The question was at which biaxial strain in the (0001) plane the mean nearest-neighbour distance of Al2O3 (R-3c) would reach 1.808 Å, within 0.001 Å, and we answered it with rigid-ion Morse calculations in LAMMPS 22 Jul 2025. Only the settings -3, -2, -1 and 0 % are admissible for the calculations.

To begin with we ran at 0 %, and the result was 1.816 Å.

At this point the value was too high. We knew that stretching a crystal usually moves its atoms apart, so we moved to -1 %, which gave 1.808 Å. That was within the tolerance, so we stopped there.